The task is to identify, among 15 crystals that contain germanium, a crystal whose mean nearest-neighbour distance equals 2.5775 Å within 0.0100 Å. Calculations are performed with optB88-vdW in CP2K for one candidate at a time.

To guide the search, we use the mean atomic mass, which is known for each candidate and is shown below.

| candidate | structure | mean atomic mass (u) |
|---|---|---|
| SiGe4Sn3 | P-43m | 84 |
| Zr3NbSi2Ge2 | Pm | 71 |
| LaPd2Ge2 | I4/mmm | 99 |
| Ta2Si4Ge3C3 | P3m1 | 61 |
| Si4Ge | R-3m | 37 |
| GeSnSeS3 | P3m1 | 61 |
| V3WSi2Ge2 | Pm | 67 |
| GeBiSbSe4 | R3m | 103 |
| GeS2 | Pa-3 | 46 |
| Si3Ge7 | Cm | 59 |
| GeSnPbC | Pmm2 | 103 |
| TiPdGe | half-Heusler | 76 |
| Ge3SnSe2S2 | Imm2 | 70 |
| Zr3HfSi2Ge2 | Pm | 82 |
| TaSiGe | Fdd2 | 94 |

Since earlier results for crystals that contain germanium show a larger mean nearest-neighbour distance mostly accompanying a higher mean atomic mass, this relation serves as a guide in the search.

For LaPd2Ge2, with which the search opens, the result is 2.7242 Å.

To bring the value down toward the target, a crystal with a lower mean atomic mass is chosen next: SiGe4Sn3, at 84 u, which gives 2.5742 Å.

This lies within the tolerance around the target of 2.5775 Å, so this crystal is the one sought, found after two runs.